It is to be found which of 14 crystals of space group I-42d reaches a formation energy of -1.589 eV/atom to within 0.080 eV/atom. For this, SevenNet-0 calculations in SevenNet 0.13.0 are run on one candidate at a time.

Below, the candidates are listed together with their volume per atom, known from earlier calculations.

| candidate | volume per atom (Å³) |
|---|---|
| CdGeAs2 | 26.4 |
| MgGeAs2 | 25.5 |
| Zn2SiO4 | 11.8 |
| MnCdSe2 | 27.8 |
| Sn3Bi | 30.2 |
| CdSiP2 | 21.7 |
| MgSiAs2 | 24.1 |
| MgZnO2 | 12.4 |
| ZrSi2N4 | 10.8 |
| ZnBeSe2 | 20.4 |
| MgSnAs2 | 28.7 |
| MgGeP2 | 22.6 |
| Zn2GeO4 | 12.6 |
| GeSn3 | 26.5 |

Among crystals of space group I-42d, a larger volume per atom has mostly been found together with a higher formation energy in earlier results. The choice of the next candidate is guided by this. A first calculation was made for Zn2SiO4, giving -2.059 eV/atom. The value is too low. The search moves to a larger volume per atom. For Zn2GeO4, with 12.6 Å³, the result is -1.593 eV/atom. This crystal is therefore taken to be the one sought, and the search is concluded after two runs.